### Search over shear strain between [1-100] and [11-20] for a target mean nearest-neighbour distance in Nb3VC2 (P3m1)

This search looks for the shear strain between [1-100] and [11-20] at which Nb3VC2 (P3m1) has a mean nearest-neighbour distance of 2.150 Å, within 0.002 Å. Each run uses MACE-MPA-0 in MACE. Runs are available only at 0, +1.5, +3 and +4.5 %.

The first setting is +3 %. It gives 2.127 Å. This is below the target. A second run at +1.5 % is needed to see the trend. It gives 2.138 Å. A straight line through the last two runs reaches the target at about -0.1 %. The nearest available setting is 0 %. It gives 2.150 Å. The search finished after three runs. The last result is within the tolerance.

All runs are listed below in the order they were made.

```
strain (%)  mean nearest-neighbour distance (Å)
3                                         2.127
1.5                                       2.138
0                                         2.150
```